# Screening crystals that contain antimony for a wanted elastic constant C13

Among 12 crystals that contain antimony, we search for one with an elastic constant C13 of 36.3 GPa within 0.4 GPa, calculating each candidate separately with r2SCAN in VASP.

The table below lists the mean nearest-neighbour distance of every candidate, taken from earlier calculations.

| candidate | structure | mean nearest-neighbour distance (Å) |
|---|---|---|
| AlInSbP | R3m | 2.4899 |
| Al2InSb3 | P3m1 | 2.6979 |
| Al6SbAs5 | P3m1 | 2.4713 |
| CaCd2Sb2 | P-3m1 | 2.9607 |
| Al2GaSbP2 | P3m1 | 2.4118 |
| Al4Bi2SbP | P3m1 | 2.5926 |
| AlCdSbSe | R3m | 2.5549 |
| AlIn3Sb3N | P3m1 | 2.5376 |
| GaHgSbSe | R3m | 2.5604 |
| AlBSbP | P3m1 | 2.1631 |
| In2SbAs | R3m | 2.6974 |
| RuSbO3 | R3c | 2.0792 |

The next candidate was chosen using a trend from earlier results for crystals that contain antimony: a larger mean nearest-neighbour distance mostly goes with a lower elastic constant C13.

The first calculation, for AlCdSbSe, gives 31.9 GPa. Because this is too low, we move to a smaller mean nearest-neighbour distance and calculate Al2GaSbP2, whose mean nearest-neighbour distance is 2.4118 Å. This gives 36.2 GPa. This is within the tolerance, and the search ended after two runs with this crystal.